# Finding the pressure that gives BP (wurtzite) a chosen band gap

For BP (wurtzite) I look for the pressure at which the band gap comes to 0.94 eV, within 0.01 eV, using vdW-DF-cx calculations in SIESTA. Runs are possible at 0, 1.5, 3 and 6 GPa, and at no other settings.

I begin at 3 GPa, which gives 1.02 eV. The result lies above the target, and a second run is needed to find the direction. At 0 GPa it comes out at 1.09 eV. If the value changed linearly, the target would be reached at about 6.4 GPa. The closest available setting is 6 GPa. It gives 0.94 eV. That is within the tolerance, so I stop here.

All the runs I went through are set out below in the order in which they were done.

```
pressure (GPa)  band gap (eV)
3                        1.02
0                        1.09
6                        0.94
```